We look for the pressure that gives In2Cu (CdI2 type) a density of 8.214 g/cm³, to within 0.020 g/cm³, using PBEsol in the unnamed plane-wave code. The setup allows runs at 0, 1, 2 and 4 GPa and at no other settings.

The run at 0 GPa gives 8.095 g/cm³. The value so far is too low. Since pressure raises the density, the next run moves to 2 GPa, which gives 8.346 g/cm³. From the last two runs a straight line gives roughly 0.9 GPa. We take 1 GPa as the nearest setting. Result: 8.222 g/cm³. This meets the target of 8.214 g/cm³, so no further runs are needed.